We seek, among 14 crystals that contain aluminium, a crystal whose minimum direct gap equals 3.936 eV to within 0.100 eV. Each candidate is computed in turn with PBEsol in SIESTA. As a starting point, the table below gives the volume per atom of each candidate from earlier calculations.

```
candidate   structure  volume per atom (Å³)
La2ScAlO6        C2/m                 11.95
Al4CSN2         I-42m                 12.78
SrHfAl2O6         R32                 10.20
Al2InSbAs2       Imm2                 26.78
YSc2Al2N5         R3m                 10.69
AlGaSbP          Pmm2                 24.70
ScAlN2           R-3m                  9.81
AlIn2As3         Imm2                 26.56
LiAlO2           R-3m                  8.16
AlGaIn4P6          Cm                 23.92
SrAl2SnO6         R32                 10.48
Al2GaInN4          Pm                 11.95
Al2InN3          Immm                  9.94
AlInAs2          P3m1                 25.73
```

The choice of candidates relies on a trend from earlier results for crystals that contain aluminium: a larger volume per atom mostly goes with a smaller minimum direct gap.

The first candidate, AlIn2As3, gives a minimum direct gap of 0.386 eV. Next is La2ScAlO6, whose volume per atom of 11.95 Å³ is smaller. Its result is 3.984 eV. This identifies the crystal sought, which concludes the search.